GaCuSe2 (I-42d): reaching a target density by varying the pressure

This entry searches for the pressure at which GaCuSe2 (I-42d) has a density of 5.332 g/cm³, within 0.020 g/cm³. All runs use PBE in CP2K 2026.2. Runs are available only at 0, 1, 2, 3 and 4 GPa.

Run 1 at 0 GPa gives 5.258 g/cm³. The value is too low, and pressure raises the density. So 1 GPa comes next. It gives 5.346 g/cm³.

That is close enough to 5.332 g/cm³. Search done after two runs. For exactly 5.332 g/cm³, interpolation between runs gives about 0.84 GPa.